## Point defects in crystals that contain scandium: search for a given substitution energy

We searched 9 point defects in crystals that contain scandium for one with a substitution energy of 1.09 eV (within 0.20 eV). Candidates were calculated one after another with PBE in the unnamed plane-wave code. Each candidate's distance to the site's neighbours had been calculated earlier. These values are given below.

```
candidate   crystal structure                                                               defect  mean distance to neighbours (Å)
Sc2Si2O7                 C2/m                                           Ti-doped, cell of 55 atoms                             2.09
Sc4In3N7                 C2/m                                            S-doped, cell of 28 atoms                             2.52
ScAl                CsCl type                                           In-doped, cell of 32 atoms                             2.98
ScPO4                     I-4                                           Zn-doped, cell of 24 atoms                             1.93
ScAlGa2N4               P-42m                                           Co-doped, cell of 32 atoms                             1.96
ScFeGe                  P-62m                                           Ru-doped, cell of 27 atoms                             2.63
ScAl2In3N6               P31m                                           Hg-doped, cell of 36 atoms                             2.27
ScSe                   I4/mmm  Br-doped, −1.6% biaxial strain in the (001) plane, cell of 32 atoms                             2.90
Sc7InN8                  C2/m                                            Y-doped, cell of 48 atoms                             2.34
```

Among point defects in crystals that contain scandium, a larger distance to the site's neighbours had mostly gone with a lower substitution energy in earlier results, and we chose candidates accordingly.

A first calculation for Hg-doped ScAl2In3N6 gave 3.32 eV. The value was above the target. We moved to a larger distance to the site's neighbours and took Ru-doped ScFeGe (2.63 Å), which gave -0.59 eV. Joining the last two results by a straight line gave a distance to the site's neighbours of about 2.48 Å. We took S-doped Sc4In3N7, the nearest remaining candidate at 2.52 Å, and got 0.97 eV. So this was the crystal in question, found after three runs.